### Finding the share of W replaced by Re at which W3MoO12 (P4mm) attains a chosen density

The aim here is to find at which share of W replaced by Re the density of W3MoO12 (P4mm) comes to 6.61 g/cm³, within 0.02 g/cm³. I answer this with PBEsol calculations in Quantum ESPRESSO 7.5. Calculations can be carried out only at the following settings: 0, 33.3, 66.7 and 100 %.

The initial calculation at 0 % resulted in 6.25 g/cm³. My first run, at an end of the range of settings, fell short of the target. With every remaining setting on one side of it, I continued with 33.3 % and obtained 6.38 g/cm³.

A straight line through the last two runs reaches the target at about 92 %. The nearest available setting is 100 %, which gave 6.62 g/cm³. This is close enough to 6.61 g/cm³ to fall within the tolerance, so no further runs were needed.